The question here is at which biaxial strain in the (0001) plane the in-plane stress of Ta4Nb3C7 (R-3m) reaches -11.421 GPa, within 1.000 GPa. We answer it with PET-OMat-S calculations in UPET 0.3.1. Only a fixed set of settings is available for runs, namely -2, -1, +1 and +2 %.

Our first run is at -1 %, with a result of -5.180 GPa. We know that more stretching needs more tensile stress. With the current value too high, that points toward -2 %, which comes out at -11.077 GPa. That lands within the tolerance, so we are done after two runs.